We searched for the share of La replaced by Sc that brought the transverse speed of sound of LaP (rock salt) to 2.0 km/s, within 0.1 km/s, using PET-OMAD-S calculations in UPET. Calculations were possible only at 0, 25, 50, 75 and 100 %, so the search was restricted to these settings.

A first run was made at 25 %. It gave 2.2 km/s.

This came out too high, but one run alone did not show the direction, so a second run followed at 0 %, giving 2.0 km/s.

With this result inside the tolerance, the search was complete after two runs.